Searching among crystals that contain zirconium for a given elastic constant C11

There are 11 crystals that contain zirconium to choose from. We want one whose elastic constant C11 is 157.90 GPa, within 10.00 GPa, and we calculate one candidate at a time with PET-OMat-S in UPET. Earlier calculations give the formation energy of each candidate. The table below lists these values.

| candidate | formation energy (eV/atom) |
|---|---|
| ZrTiC2 (P-3m1) | -0.84 |
| ZrTiWN3 (P3m1) | -1.15 |
| ZrHfNi2Sn2 (R3m) | -0.66 |
| Zr2HfN3 (I4/mmm) | -1.82 |
| ZrCuSn2 (P4/nmm) | -0.33 |
| ZrInFeAu (P4mm) | -0.21 |
| YZrPt4 (F-43m) | -0.94 |
| ZrV2H4 (I4_1/a) | -0.34 |
| Zr3Co3SiGe2 (P-62m) | -0.71 |
| ZrWTe8 (P422) | -0.28 |
| Zr3Co3SiGe2 (P-6) | -0.70 |

For crystals that contain zirconium, earlier results suggest a pattern. Where the formation energy is higher, the elastic constant C11 is mostly lower. We let this guide the search.

1. First in line is ZrInFeAu. The calculated elastic constant C11 is 132.34 GPa.
2. We are below the target, so the next crystal should have a lower formation energy. ZrCuSn2 fits, with -0.33 eV/atom, and gives 150.92 GPa.

The result lies within the tolerance, so we have found the crystal we wanted after two runs.